Among 14 crystals of two elements, one with a band gap of 5.110 eV, within 0.200 eV, was sought. Candidates were calculated one after another with PBE+D3(BJ), using GPAW. The geometries used here came from an earlier relaxation with r2SCAN.

For all candidates, the mean atomic mass was known beforehand:

```
candidate           mean atomic mass (u)
KCl (rock salt)                     37.3
Sr3P4 (Fdd2)                        55.3
LiIn (CsCl type)                    60.9
CdBi2 (I4_122)                     176.8
Bi2O3 (P2_1/c)                      93.2
In2O3 (R-3c)                        55.5
ZnSe (rock salt)                    72.2
Ca3P4 (Fdd2)                        34.9
InAu2 (P6_3/mmc)                   169.6
ZnTe (zinc blende)                  96.5
HgTe (P3_221)                      164.1
HgTe (P6_3/mmc)                    164.1
HgTe (rock salt)                   164.1
CaCl2 (Pnnm)                        37.0
```

The search was guided by a trend seen earlier for crystals of two elements: where the mean atomic mass was higher, the band gap was mostly smaller.

The first candidate was ZnTe, whose band gap came out as 1.277 eV. The result was too low, so a crystal with a lower mean atomic mass was taken next: CaCl2, whose mean atomic mass is 37.0 u. It gave 5.450 eV. Taking a linear estimate through the two latest results, the target corresponded to a mean atomic mass of about 41.8 u. KCl came nearest with 37.3 u and gave 5.062 eV. With this result the crystal sought was found, and no further candidates were calculated.